The goal is the share of Se replaced by S that brings the electron affinity of MoSe2 (single layer) to 3.822 eV, with a tolerance of 0.020 eV. The runs use HSE06 in VASP 6.6.1. All calculations use structures relaxed beforehand with PBE. Only the settings 0, 33.3, 66.7 and 100 % are available for runs.

The search begins at 100 %, with a result of 4.189 eV. An extreme setting gives the first value, and that value is too high. The search therefore continues on the one remaining side with 66.7 %, which returns 4.030 eV.

From a linear estimate on the last two points, the target lies at about 23 %. The run at the nearest setting, 33.3 %, gives 3.915 eV. A straight line through the last two runs reaches the target at about 6 %. The nearest available setting is 0 %, which gives 3.830 eV. With the result inside the tolerance around the target of 3.822 eV, the search finishes after four runs.